### Adjusting the pressure to give Al3Pt2 (P-3m1) a chosen mean nearest-neighbour distance

The question here is at which pressure the mean nearest-neighbour distance of Al3Pt2 (P-3m1) reaches 2.530 Å, within 0.004 Å. Calculations with PBE in VASP 6.6.1 answer it. Keep in mind that we can only run the calculations at 0, 4, 8, 12 and 16 GPa, so the answer has to be one of those settings.

Starting at 8 GPa, the value is 2.489 Å. The current result is too low, and pressure usually brings the atoms closer together. Putting those two together, the next setting to try was 4 GPa. It gave 2.508 Å. A straight line through the last two runs reaches the target at about −0.6 GPa. The nearest setting available is 0 GPa, which gives 2.528 Å. Since this is within the tolerance, the search is finished, with three runs in total.

The table below collects all of these runs, in the sequence in which they were carried out.

| pressure (GPa) | mean nearest-neighbour distance (Å) |
|---|---|
| 8 | 2.489 |
| 4 | 2.508 |
| 0 | 2.528 |